Search for the strain along [100] under uniaxial stress that brings the mean nearest-neighbour distance of BaCuF4 (Cmc2_1) to 2.0910 Å, within 0.0005 Å, using PBEsol calculations in Quantum ESPRESSO 7.5. Calculations are limited to the settings -2, -1, 0, +1 and +2 %.

The first calculation, at 0 %, comes out at 2.0888 Å. As the value is too low and stretching a crystal usually moves its atoms apart, the search moves to +2 %. This gives 2.0941 Å. From a linear estimate the target lies at about +0.8 %. The run at +1 %, as near as is available, gives 2.0913 Å. This is close enough to 2.0910 Å, so the search ends here, after three runs.